### On locating a prescribed effective electron mass among crystals that contain sulfur

It is asked which of 10 crystals that contain sulfur has an effective electron mass of 0.085 mₑ, within 0.010 mₑ. The effective electron mass is calculated with PBE+D3 in VASP 6.6.1 for one candidate at a time. Relaxation of the crystal structures had been carried out with PBE+D3(BJ) before the present calculations were made. Values of the minimum direct gap are available from earlier calculations for all candidates and are summarised in the following table.

```
candidate,structure,minimum direct gap (eV)
Ga4TeSe2S,P3m1,0.335
Al4Te2SeS,P3m1,1.237
Al2SeS,P6_3mc,2.348
GaInS2,P-6m2,1.040
Ga4SeS3,P3m1,1.327
In8TeSe6S,R3m,0.325
InSb3S6,R3m,0.431
GaInS2,P6_3mc,0.997
Ga6Se5S,Cm,0.867
In3Se2S,Cm,0.468
```

Among crystals that contain sulfur, earlier results indicate that the effective electron mass is mostly larger where the minimum direct gap is larger. The candidates are selected with this in mind.

The search begins with Ga6Se5S, and its effective electron mass is found to be 0.120 mₑ.

To lower the result, a crystal with a smaller minimum direct gap is required, and In3Se2S, with 0.468 eV, is selected. It gives 0.091 mₑ.

The search is concluded with In3Se2S, whose value of 0.091 mₑ satisfies the target of 0.085 mₑ.